Task: find the thickness of a film with (11-20) faces at which Zn3CdSe2S2 (P3m1) has a band gap of 2.785 eV, within 0.050 eV. The runs use revPBE in GPAW. The crystal structures were relaxed beforehand with a different method, PBE. The available settings are 4, 6, 8 and 10 Å, and no others.

First run: 6 Å. Result: 2.184 eV. The result is too low. To find which way to go, the next run is at 8 Å. It gives 2.027 eV. The last step went the wrong way. The next run is at 4 Å, on the other side. It gives 2.778 eV. The result is close enough to 2.785 eV. The search ends after three runs.